The search is among 14 crystals that contain zirconium. The target is an effective hole mass of 1.533 mₑ, within 0.070 mₑ. Calculations are made singly, with PBEsol in VASP 6.6.1. Earlier work provides band gap for each candidate, as listed in the following table.

| candidate | band gap (eV) |
|---|---|
| ZrGe2SnO6 (R3m) | 2.20 |
| ZrTiCd2O6 (R3) | 2.20 |
| Zr2SiSnO8 (P-1) | 2.71 |
| La4ZrSi2O12 (R-3) | 3.85 |
| ZrHf2SiO8 (Cmm2) | 2.59 |
| ZrPbBi2O6 (R32) | 1.02 |
| CaZrPb2O6 (P4mm) | 1.01 |
| ZrTiO4 (I4_1md) | 2.34 |
| ZrHf3Zn4O12 (R3) | 3.57 |
| ZrSi4C5 (I-4) | 1.75 |
| ZrHfSe2O2 (Pmm2) | 0.65 |
| Zr3Mn3Ir3SiGe2 (Imm2) | 0.40 |
| Mg2ZrO4 (I-42d) | 3.62 |
| ZrSn2Pb3O9 (Amm2) | 2.45 |

Earlier results are available for crystals that contain zirconium. They show that those with a larger band gap mostly have a larger effective hole mass, and the candidates are chosen accordingly.

The first choice is CaZrPb2O6, with a result of 1.111 mₑ. Too low a value is found. Next comes ZrSi4C5, whose band gap is larger, at 1.75 eV. The result is 1.305 mₑ. The target is placed at a band gap of about 2.62 eV by a straight line. The nearest candidate left is ZrHf2SiO8, with 2.59 eV. It gives 2.171 mₑ. The value is too high. The next candidate, ZrTiCd2O6, has a smaller band gap (2.20 eV). For it, 1.518 mₑ is obtained. The target of 1.533 mₑ is met by this crystal. The search stops here.